Using HSE06+D3(BJ) in VASP, we calculate the band gap of 13 crystals of space group C2/m one at a time until we find one that reaches 1.76 eV within 0.07 eV. Before these calculations were made, the crystal structures had been relaxed with a different method, r2SCAN+D3(BJ).

As a guide, the following table gives the known mean atomic mass of each candidate.

```
candidate   mean atomic mass (u)
Zr4HfPtS12                  62.4
TiSn2Te2S4                  74.3
Sb2AsSe2                    95.3
Sb2AsTeSe                  105.0
Sb2AsO2                     70.1
HfTeSe                     128.4
Sb2AsS2                     76.5
NbTe2                      116.0
ZrHfMo4O16                  41.3
Sb2AsTe2                   114.7
InSe                        96.9
ZrHf4S10                    75.1
W2TeS3                      98.6
```

Within crystals of space group C2/m, earlier results show that a smaller band gap is mostly found together with a higher mean atomic mass, and we let this guide the choice. For the first candidate, InSe, the band gap comes to 1.67 eV. To raise the result, a candidate with a lower mean atomic mass is selected: Sb2AsSe2 (95.3 u), giving 0.28 eV. The rule of thumb fails for Sb2AsSe2, whose result lies further from the target, and this reminds us that the mean atomic mass is not the only influence. We carry on with the search. Since the value is too low, the search turns to a lower mean atomic mass, choosing Zr4HfPtS12 (62.4 u). It gives 1.73 eV. Since this is within the tolerance of the target, this crystal is the one we were looking for.